Which of the crystals with the rock-salt structure has the wanted lattice parameter a

Task: among 11 crystals with the rock-salt structure, find one with a lattice parameter a of 5.281 Å, within 0.100 Å. The lattice parameter a is calculated one candidate at a time with BLYP in the unnamed plane-wave code. Candidates with their known mean atomic mass:

```
candidate  mean atomic mass (u)
KBr                        59.5
CsBr                      106.4
ScS                        38.5
HfC                        95.3
LaSb                      130.3
TlBr                      142.1
BaO                        76.7
ZrS                        61.6
CaO                        28.0
TaN                        97.5
TiH                        24.4
```

The choice rests on earlier results for crystals with the rock-salt structure. There, the lattice parameter a is mostly larger where the mean atomic mass is higher.

1. First up: LaSb. Result: 6.675 Å.
2. To bring the value down, the next candidate has a lower mean atomic mass: BaO (76.7 u). It returns 5.651 Å.
3. Linear estimate from the last two results: a mean atomic mass near 57.3 u. Of the remaining candidates, KBr, at 59.5 u, comes nearest. Result: 6.815 Å.
4. Mean atomic mass pointed one way, but the result for KBr went the other. The rule of thumb has limits. To bring the value down, the next candidate has a lower mean atomic mass: CaO (28.0 u). It returns 4.871 Å.
5. Joining the last two results by a straight line points to a mean atomic mass of roughly 34.6 u. ScS lies nearest with 38.5 u and yields 5.305 Å.

With this result, the crystal sought is identified.